Calculations with PBEsol, run in FLEUR MaX-R8.1, were set up to find the strain along [001] under uniaxial stress at which the Fermi velocity of TiW3 (P2/m) reached 4.25 ×10⁵ m/s, give or take 0.01 ×10⁵ m/s. The atomic positions and cells came from an earlier relaxation with LDA. Only a fixed set of settings was available for the simulations: -1.5, -0.75, 0, +0.75 and +1.5 %.

Starting at 0 %, the calculation returned 4.36 ×10⁵ m/s. The first value was too high. Without knowing which way to move, we ran a second calculation at +0.75 %, which gave 4.30 ×10⁵ m/s. Drawing a straight line through the two latest results suggested about +1.37 %. The nearest setting, +1.5 %, gave 4.25 ×10⁵ m/s. That was close enough to 4.25 ×10⁵ m/s, and the search ended after three runs.